The aim is to find the biaxial strain in the (001) plane that brings the mean nearest-neighbour distance of Ti3VSi8 (Amm2) to 2.442 Å within 0.002 Å. We calculate this with LDA in SIESTA. We compute this quantity only at -2.4, -1.6, -0.8 and 0 %.

At 0 %, the calculation yields 2.457 Å. Because stretching a crystal usually moves its atoms apart and the present value is too high, we choose −0.8 % as the next setting. It gives 2.443 Å. The result meets the tolerance, and no further runs are needed.